For InCuSe2 (R3m), we looked for the strain along [11-20] under uniaxial stress at which the uniaxial stress was -1.161 GPa, give or take 0.100 GPa. We ran PBEsol in the unnamed plane-wave code at one setting after another. We could only run calculations at -2, -1, +1 and +2 %, so we limited the search to these settings.

At +2 %, the first calculation gave 1.131 GPa. At this point the value was too high. We knew that more stretching needs more tensile stress, so we chose -1 % as the next setting, on the side that this pointed to. It gave -0.569 GPa.

We drew a straight line through the last two results. It crossed the target at about -2.0 %, so we ran the nearest available setting, -2 %, and got -1.154 GPa. Since this was close enough to the target of -1.161 GPa, no further runs were needed.